Pressure needed for a given band gap in HfO2 (P4_2/nmc)

The band gap of HfO2 (P4_2/nmc) is to be brought to 4.487 eV, within 0.005 eV, by varying the pressure. Each run is an LDA calculation in Quantum ESPRESSO. Only the settings 0, 3, 6, 9 and 12 GPa are available for runs.

The search starts at 12 GPa, which gives 4.444 eV.

With the first run at the edge of the range already too low, the remaining candidates all lie on one side. The next is 6 GPa, with 4.484 eV. This lies within the tolerance of the target, so no further run is needed. Total: two runs.